Calculations with PBE+SOC, performed in FLEUR MaX-R8.1, were used to establish at which biaxial strain in its plane the band gap of TlI (single layer) came to 2.54 eV within a tolerance of 0.01 eV. Structural relaxation had been carried out separately, with r2SCAN, prior to these calculations. The calculations were restricted to 0, +1.5, +3 and +4.5 %, and no other settings were available.

The search began at +4.5 %, where the result was 2.65 eV. Because the opening run sat at an extreme of the range and its result exceeded the target, the search continued from the one side left open. Setting +3 % was tried next and yielded 2.60 eV. A linear estimate from the last two runs placed the target near +1.2 %. The run was made at the closest available setting, +1.5 %, and gave 2.54 eV. This met the target of 2.54 eV within the tolerance, and no further runs were made.

All runs from the preceding account are collected in the table below, in chronological order.

| strain (%) | band gap (eV) |
|---|---|
| 4.5 | 2.65 |
| 3 | 2.60 |
| 1.5 | 2.54 |